**Screening crystals that contain nitrogen for a target density**

Out of 12 crystals that contain nitrogen, I want one whose density comes to 3.2 g/cm³ within 0.2 g/cm³. The calculations use r2SCAN+D3(BJ)-ATM in the unnamed code, and I do them for one candidate at a time. I start from the mean atomic mass, which is available for all candidates:

| candidate | mean atomic mass (u) |
|---|---|
| ScAlIn2N4 (C2) | 44.7 |
| CaAlNO (Pmc2_1) | 24.3 |
| H4C9N2O (C2/m) | 9.8 |
| ScInN2 (P4/mmm) | 46.9 |
| Cu3N (ReO3 type) | 51.2 |
| Y2AlGa2InN6 (P1) | 45.3 |
| ScAlIn2N4 (Pmm2) | 44.7 |
| HC4NCl (P-1) | 14.1 |
| BN (zinc blende) | 12.4 |
| Ba6NO3F2 (C2/m) | 77.0 |
| Al3InN4 (P3m1) | 31.5 |
| Y2ScInN4 (C2/m) | 49.2 |

I picked the candidate using earlier results for crystals that contain nitrogen, where the density is mostly higher when the mean atomic mass is higher.

Starting with H4C9N2O, I obtain a density of 1.7 g/cm³.

The value lies below the target, which points to a higher mean atomic mass. The next candidate is CaAlNO, with 24.3 u, and it yields 3.1 g/cm³.

The result meets the target value 3.2 g/cm³, so this is the crystal I was looking for.